Finding a target Young's modulus among elemental crystals

Among 12 elemental crystals, which one has a Young's modulus of 133 GPa (within 20 GPa)? We compute candidates singly with PET-OMAD-S in UPET.

For each candidate, the table gives the mean nearest-neighbour distance known from earlier calculations.

| candidate | structure | mean nearest-neighbour distance (Å) |
|---|---|---|
| Si | diamond | 2.35 |
| Mg | fcc | 3.17 |
| Bi | Pm-3m | 3.22 |
| C | diamond | 1.54 |
| Li | fcc | 3.06 |
| Sb | P6/mmm | 3.08 |
| Rh | fcc | 2.67 |
| Au | fcc | 2.88 |
| As | Pm-3m | 2.69 |
| K | fcc | 4.65 |
| Bi | bcc | 3.39 |
| Si | Ia-3 | 2.34 |

Earlier results on elemental crystals guide the search. In that group, crystals whose mean nearest-neighbour distance is larger mostly have a lower Young's modulus. Bi (bcc) comes first. Its Young's modulus is 23 GPa. The result falls short of the target. Next comes Sb, whose mean nearest-neighbour distance is smaller at 3.08 Å, and it yields 41 GPa. That is too low, so we take a crystal with a smaller mean nearest-neighbour distance: As, with 2.69 Å. It gives 113 GPa. This meets the target 133 GPa, so this crystal is the one we look for. The search ends after three runs.